## Adjusting the biaxial strain in the (0001) plane to reach a set density in GaBAsN (P-6m2)

To establish the biaxial strain in the (0001) plane that gives GaBAsN (P-6m2) a density of 4.38 g/cm³ (tolerance 0.01 g/cm³), a series of PBE+D3(BJ) calculations was performed with VASP. Runs are available at -1, -0.5, 0, +0.5 and +1 % and at no other settings.

The first run was performed at 0 % and gave 4.47 g/cm³. The value obtained so far was too high. Since stretching a crystal usually lowers its density, the next run used +1 %, which gave 4.39 g/cm³. With this value inside the tolerance, the search was concluded.